The study seeks the biaxial strain in the (0001) plane at which ScAlMgO4 (R3m) has a volume per atom of 11.11 Å³, within 0.01 Å³. We run PBE in VASP 6.6.1 to find it. Runs are available at 0, +0.5, +1 and +1.5 % and at no other setting.

A first calculation at 0 % gives 11.05 Å³.

With the value too low, the study turns to the side that the physics favours, because stretching a crystal usually gives it more volume. It runs +0.5 % and obtains 11.11 Å³. The value is close enough to the target, so the search concludes after two runs.